The search here runs through 9 crystals that contain copper, looking for a net spin moment per atom of 0.12 μB within 0.01 μB. Each candidate is calculated in turn with LDA, using GPAW. The structures themselves come from an earlier relaxation with r2SCAN.

Previous calculations supply the density of states near the Fermi level for all of the candidates, collected here.

```
candidate          DOS within 0.2 eV of the Fermi level (states/eV per atom)
Al2Ni2Cu3Ag3 (Pm)                                                       0.57
Al2Ni2Cu3Pt3 (Pm)                                                       0.79
CoCu (NiAs type)                                                        1.05
Al5CoNi3Cu (P4mm)                                                       0.42
NiCu2SnS4 (I-4)                                                         0.73
CoCu2Sn (Heusler)                                                       0.84
TiAlCu2 (P4/mmm)                                                        0.83
ZrCuF6 (Fm-3m)                                                          0.47
CoCu3 (P6_3/mmc)                                                        1.17
```

Earlier results for crystals that contain copper show that those with a higher density of states near the Fermi level mostly have a larger net spin moment per atom as well, which helps guide the choice. First up is CoCu2Sn, with a result of 0.20 μB. Since the value is above the target, NiCu2SnS4 follows, its density of states near the Fermi level of 0.73 states/eV per atom being lower. It returns 0.12 μB. This crystal fits, and the search ends here.